# Crystals that contain nickel screened for a prescribed effective electron mass

This section describes a search among 9 crystals that contain nickel for an effective electron mass of 0.511 mₑ, with a tolerance of 0.060 mₑ. Calculations are performed with PBEsol in VASP 6.6.1, one candidate at a time. Values of minimum direct gap from earlier calculations are given for each candidate in the following table.

| candidate | structure | minimum direct gap (eV) |
|---|---|---|
| HfNiGe | half-Heusler | 1.200 |
| NiF2 | rutile | 1.143 |
| LaNiSb | half-Heusler | 0.824 |
| ZrNiGe | half-Heusler | 0.977 |
| LuNiP | half-Heusler | 1.179 |
| TiNiGe | half-Heusler | 1.355 |
| Zr4Hf2Ni3Pt3Ge6 | P-4m2 | 0.438 |
| Cs2NiF6 | Fm-3m | 1.779 |
| KNiPS4 | P4_2/mnm | 0.919 |

The choice of candidates is guided by earlier results for crystals that contain nickel, in which a larger minimum direct gap mostly goes with a larger effective electron mass. The calculation of LuNiP is carried out first and gives 0.619 mₑ. This result is above the target, so a crystal with a smaller minimum direct gap is taken next: NiF2, whose minimum direct gap is 1.143 eV. It gives 2.135 mₑ. The calculation of NiF2 does not follow the rule of thumb, as the result moved away from the target. Other factors besides the minimum direct gap are thus involved, and the search continues. A smaller minimum direct gap is sought in the next candidate because the last result lies above the target. This leads to LaNiSb, with 0.824 eV, which gives 0.532 mₑ. This crystal is therefore accepted as the one looked for, and the search is concluded.